Progress on matching a set volume per atom among crystals that contain indium

The question for this part of the work was which of 13 crystals that contain indium reaches a volume per atom of 23.689 Å³, within 0.800 Å³. We answered it with PET-MAD-S 1.6 calculations in UPET, one candidate after another. For each candidate we already had the mean atomic mass, as shown in the following table.

\begin{tabular}{lrr}
\hline
candidate & structure & mean atomic mass (u) \\
\hline
Ga2In2P3F3 & R3 & 51.90 \\
YSc2In3N6 & Cm & 50.61 \\
GaInCu2Se4 & I-42m & 78.44 \\
GaIn2Sb3 & I-4m2 & 110.77 \\
Y6ScInN8 & C2/m & 50.33 \\
Al2In2As3P & Pm & 67.42 \\
Al2InN3 & Imm2 & 35.13 \\
Sc4InN5 & R-3m & 36.47 \\
InBBiAs & R3m & 102.38 \\
Zn2Ga3InTe8 & C2 & 105.40 \\
GaInN2 & Cm & 53.14 \\
GaIn6Sb7 & R3m & 115.07 \\
Ga3InAs3P & Amm2 & 72.47 \\
\hline
\end{tabular}

The selection was guided by the trend seen earlier for crystals that contain indium, in which a higher mean atomic mass mostly comes with a larger volume per atom.

1. We began with Zn2Ga3InTe8 and obtained a volume per atom of 31.446 Å³.
2. Since the value lay above the target, the next candidate was GaInCu2Se4, which has a lower mean atomic mass of 78.44 u, and its calculation returned 23.159 Å³.

The calculation for GaInCu2Se4 gave 23.159 Å³, which satisfies the target of 23.689 Å³. In total the search took two runs.